Matching a prescribed minimum direct gap within crystals that contain magnesium

Among 11 crystals that contain magnesium, one with a minimum direct gap of 6.679 eV within 0.200 eV is sought. Candidates are calculated one after another using HSE06@PBE in GPAW. Before these calculations, the structures had been relaxed using PBEsol. The candidates and their previously known mean atomic mass are as follows.

```
candidate      structure  mean atomic mass (u)
Mg3CdSe2S2          P3m1                 50.92
MgZnO2              P4mm                 30.42
Mg4H7F              Amm2                 10.27
Mg3ZnSe4            Cmmm                 56.77
Mg2P2O7             C2/m                 20.23
Mg3CdO4            Pm-3m                 31.17
Mg3P2              Pn-3m                 26.97
Mg2Si       antifluorite                 25.56
Mg3H2Cl4          I4/mmm                 24.08
K2MgO2              Immm                 26.90
BaMgSO               R3m                 52.42
```

Among crystals that contain magnesium, a higher mean atomic mass has in earlier results mostly gone together with a smaller minimum direct gap, and the selection follows this relation.

The first candidate is Mg3ZnSe4, with a minimum direct gap of 1.513 eV. A result below the target calls for a crystal with a lower mean atomic mass. The next candidate, Mg2P2O7 (20.23 u), gives 7.608 eV. Following a straight line through the two most recent results leads to a mean atomic mass near 25.80 u. The next candidate is therefore Mg2Si, at 25.56 u, giving 2.603 eV. Joining the two latest results by a straight line gives a mean atomic mass of roughly 21.22 u for the target. Among those left, Mg3H2Cl4 (24.08 u) is nearest, and its result is 5.213 eV. The search ended without a match. The results so far and the rule that guided the search place the wanted crystal at a mean atomic mass between 20.23 u and 24.08 u, but none of the untried candidates lies in that range. The closest result was that of Mg2P2O7, at 7.608 eV.